### Tuning the band gap of MgCN2 (R-3m) by share of Mg replaced by Zn

The aim was to find the share of Mg replaced by Zn at which the band gap of MgCN2 (R-3m) came to 4.62 eV, within 0.03 eV. The runs used DSH in the unnamed plane-wave code. The structures used here had first been relaxed with HSE06. Only a fixed set of settings was available for the simulations: 0, 25, 50, 75 and 100 %.

A first calculation at 25 % yielded 5.45 eV. That was too high, and a single run could not show which way to go, so a second run followed at 50 %. It gave 4.81 eV. Since the last step had not gone far enough, a run at 100 % followed. It gave 4.53 eV. A linear estimate from the last two runs put the target near 84 %, so the run was made at 75 %, the closest setting available. It gave 4.61 eV. This result fell within the tolerance, so no further runs were needed. In all, the search took four runs.

The following table gathers the runs described so far, from first to last.

```
share replaced (%)  band gap (eV)
25                           5.45
50                           4.81
100                          4.53
75                           4.61
```